Finding the biaxial strain in the (0001) plane at which Hf2SeS3 (P3m1) reaches a target minimum direct gap

The question here is at which biaxial strain in the (0001) plane the minimum direct gap of Hf2SeS3 (P3m1) reaches 1.35 eV, within 0.01 eV. Calculations with PBE+D3(BJ) in VASP are used to answer it. Within this work, runs are possible at -1.5, 0, +1.5 and +3 % and at no other settings.

At +1.5 %, the first run yields 1.41 eV. The value is too high. Which way to move is not yet known from one run, so 0 % is tried next and gives 1.35 eV. Here the tolerance is met, and the search stops after two runs in total.